Which biaxial strain in the (001) plane brings LaAlO3 (cubic perovskite) to the target minimum direct gap?

We want the biaxial strain in the (001) plane that brings the minimum direct gap of LaAlO3 (cubic perovskite) to 3.831 eV, allowing 0.020 eV either way. Calculations with BLYP+D4 in the unnamed plane-wave code settle this. Calculations are only available at the following settings: 0, +0.75, +1.5 and +2.25 %.

At +1.5 %, the first run gives 3.622 eV. That is too low, and one run does not tell us which way to go, so we try a second run at +0.75 %. It gives 3.731 eV. A linear estimate based on the last two runs gives about +0.06 %. The closest available choice is 0 %, which yields 3.840 eV. We have our answer: 0 %, with a result of 3.840 eV. That took three runs.